Among 11 crystals that contain oxygen, the search looks for one with an effective electron mass of 0.213 mₑ (within 0.030 mₑ). Each candidate is calculated separately with PBEsol in VASP 6.6.1.

Earlier calculations give the minimum direct gap for every candidate, as shown in the following table.

| candidate | structure | minimum direct gap (eV) |
|---|---|---|
| MgZn2O3 | I4/mmm | 2.65 |
| Sr2TaBiO6 | C2/m | 2.46 |
| NaSr2BrO6 | Fm-3m | 1.00 |
| Na2Li2TeO | R3m | 0.96 |
| Ba3CaTa2O9 | P6_3/mmc | 3.65 |
| NaLaHf2O6 | Imm2 | 4.17 |
| NaMgBO3 | C2/c | 3.67 |
| Mg6SiO8 | P6_3mc | 0.59 |
| NaLiHf4Bi2O12 | Pm | 3.61 |
| RbClO4 | P4_2/nmc | 5.56 |
| NaReO4 | I4_1/amd | 3.95 |

Earlier results for crystals that contain oxygen show that those with a larger minimum direct gap mostly have a larger effective electron mass. This guides the choice of candidates. First, NaLaHf2O6 is calculated. Its effective electron mass is 1.031 mₑ. That is above the target. The next candidate therefore has a smaller minimum direct gap: MgZn2O3, at 2.65 eV, which gives 0.226 mₑ. This crystal fits the search, and no further candidates are needed.